This section follows a search among 14 crystals that contain sulfur for a band gap of 0.310 eV, within 0.060 eV, in which the candidates are calculated one at a time with LDA in FLEUR. Before these calculations were made, the structures had been relaxed with a different method, PBEsol.

The table below lists the mean atomic mass, already known, for each of the candidates.

| candidate | structure | mean atomic mass (u) |
|---|---|---|
| PtTeS | F-43m | 118.25 |
| Hg2TeS | R-3m | 140.21 |
| BaCu2S2 | I4/mmm | 65.71 |
| Sb2CS | R3m | 71.90 |
| NbCu3SeS3 | R3m | 57.34 |
| As3Se2S | P-3m1 | 69.13 |
| MgZn2CdSe2S2 | P3m1 | 61.19 |
| MgCd3Se2S2 | P3m1 | 72.95 |
| Zn2HgTeS2 | P3m1 | 87.18 |
| GaCuS2 | P3m1 | 49.35 |
| Cd2SnS3 | P-3m1 | 73.28 |
| K2BaS2 | P-3m1 | 55.93 |
| MgHgS2 | P3m1 | 72.25 |
| Be4TeS3 | P-43m | 32.48 |

Earlier results for crystals that contain sulfur show that those with a higher mean atomic mass mostly have a smaller band gap. This guides the choice among the candidates.

Taking Hg2TeS as the first candidate, we obtain a band gap of 0.000 eV.

This is too low, so a crystal with a lower mean atomic mass comes next: Zn2HgTeS2, whose mean atomic mass is 87.18 u. It gives 0.000 eV.

To raise the result, a crystal with a lower mean atomic mass is chosen, namely Cd2SnS3 at 73.28 u, and it yields 0.000 eV.

The value is below the target, and the next candidate is therefore MgZn2CdSe2S2, whose mean atomic mass of 61.19 u is lower. Its result is 1.204 eV.

Joining the last two results by a straight line suggests a mean atomic mass of about 70.17 u for the target. Among the crystals not yet calculated, As3Se2S, with 69.13 u, lies nearest, and its result is 0.000 eV.

Taking the last two results as lying on a straight line, one expects the target near a mean atomic mass of 67.09 u. We therefore calculate BaCu2S2, whose mean atomic mass of 65.71 u is the closest left, and obtain 0.346 eV.

This is the crystal that was sought, and the search ends here.